The question here is at which biaxial strain in the (100) plane the density of W4Te3S5 (Cm) reaches 9.177 g/cm³, within 0.030 g/cm³. Calculations with PBE+D3(BJ) in the unnamed code answer it. Since the calculations can only be done at -3.6, -2.4, -1.2 and 0 %, the question really comes down to which of these settings gets closest.

A first run at 0 % gives 8.815 g/cm³.

The current result is too low, and stretching a crystal usually lowers its density. Putting those two together, the next setting to try was -1.2 %. It gave 8.988 g/cm³.

If the value changed linearly, the target would be reached near -2.5 %. So the next run is at -2.4 %, the nearest setting available, giving 9.163 g/cm³.

That is close enough to 9.177 g/cm³, so no further runs were needed.